Which of 9 crystals that contain cobalt has a band gap of 3.69 eV within 0.10 eV? Candidates are calculated one at a time with HSE06 in VASP. Before these calculations, all structures had been relaxed with PBE.

The mean atomic mass of each candidate is already known and is listed below.

```
candidate,mean atomic mass (u)
CdCo2O4 (spinel),42
Zr4Co4BiSb3 (P-43m),98
CoSi (P2_13),44
CoCO3 (R-3c),24
Zr2Co2BiSb (P-4m2),105
Li2Co3SbO8 (R-3m),31
CoH2SeO5 (C2/c),24
MgCdCo4O8 (F-43m),36
Li6CoO4 (P4_2/nmc),15
```

For crystals that contain cobalt, earlier results show that those with a higher mean atomic mass mostly have a smaller band gap. The next candidate is chosen on this basis.

1. CoSi is calculated first. Its band gap is 0.00 eV.
2. The last value is too low. Moving to a lower mean atomic mass, the next candidate is Li6CoO4, with 15 u. It gives 4.03 eV.
3. To bring the value down, a crystal with a higher mean atomic mass is taken: CoCO3, at 24 u. Its result is 4.59 eV.
4. The result for CoCO3 moved away from the target, contrary to the rule of thumb. The mean atomic mass is therefore not the only factor. The search continues. Since the value exceeds the target, CdCo2O4 is chosen next for its higher mean atomic mass of 42 u. Result: 3.65 eV.

This crystal satisfies the requirement, so no further candidates are checked. Total: four runs.